We want the band gap of ZrHfSiGeO8 (I-4m2) to come to 4.53 eV, within 0.01 eV, by changing the biaxial strain in the (001) plane. Calculations with PBE in VASP show when it does. Keep in mind that runs can be done at 0, +1.2, +2.4 and +3.6 % and nowhere in between.

The search begins at +2.4 %, which gives 4.44 eV. We are too low, and a single run says nothing about the direction. So we also run at 0 %, which gives 4.62 eV. A linear estimate from the last two runs points to about +1.2 %, so we run at +1.2 %, the closest setting, and get 4.53 eV. This meets the target within the tolerance, and the search ends.

The table below lists all runs described above, in the order in which they were made.

```
strain (%)  band gap (eV)
2.4                  4.44
0                    4.62
1.2                  4.53
```